From 12 crystals that contain gallium, a crystal is to be identified whose minimum direct gap is 0.5 eV, within 0.1 eV. The minimum direct gap is obtained one candidate at a time from LAK calculations in VASP. The structures entering these calculations were taken from an earlier relaxation with PBEsol.

For each candidate, the already known mean atomic mass is listed below.

<table>
<tr><th>candidate</th><th>structure</th><th>mean atomic mass (u)</th></tr>
<tr><td>MnGa2O4</td><td>spinel</td><td>37</td></tr>
<tr><td>GaIn2N3</td><td>P3m1</td><td>57</td></tr>
<tr><td>Ga4InP5</td><td>R3m</td><td>55</td></tr>
<tr><td>GaIn4SbAs4</td><td>R3m</td><td>95</td></tr>
<tr><td>Al2Ga4SbP5</td><td>Pm</td><td>51</td></tr>
<tr><td>AlGaSbP</td><td>P3m1</td><td>62</td></tr>
<tr><td>Al2Ga3Sb5</td><td>R3m</td><td>87</td></tr>
<tr><td>Al4GaN5</td><td>R-3m</td><td>25</td></tr>
<tr><td>Al3Ga3In2N8</td><td>Pm</td><td>39</td></tr>
<tr><td>Ga5Sb2As2P</td><td>R3m</td><td>77</td></tr>
<tr><td>Ga2Tl2Te3Se</td><td>Fmm2</td><td>126</td></tr>
<tr><td>Al2Ga3InN6</td><td>R3</td><td>38</td></tr>
</table>

Among crystals that contain gallium, the minimum direct gap has in earlier results mostly fallen as the mean atomic mass rises, and the search is guided accordingly.

1. Starting with Ga4InP5, the calculated minimum direct gap is 2.0 eV.
2. The value is too high. Taking Al2Ga3Sb5 next, whose mean atomic mass is 87 u and thus higher, gives 0.9 eV.
3. The last two results, joined by a straight line, point to a mean atomic mass of about 99 u. The nearest candidate left is GaIn4SbAs4 (95 u), which gives 0.5 eV.

This crystal therefore satisfies the condition, and the search ends after three runs.